At what pressure does the lattice parameter a of H4CN2O (Pnma) reach 6.4286 Å, to within 0.0600 Å? This question is addressed here by calculations with CHGNet 0.3.0+D3(BJ) in the chgnet package. The set of settings at which calculations were possible is limited to 0, 2, 4 and 6 GPa.

The search begins at 4 GPa, where the value obtained is 6.6046 Å.

Given that the present result is too high, and given that pressure usually shortens the lattice parameters, the appropriate next setting is 6 GPa. It gives 6.3272 Å. Between the adjacent settings 4 GPa and 6 GPa the result passes the target of 6.4286 Å, but neither lies within the tolerance. The nearest result is that of 6 GPa, namely 6.3272 Å. By linear interpolation, the target would be reached at about 5.3 GPa.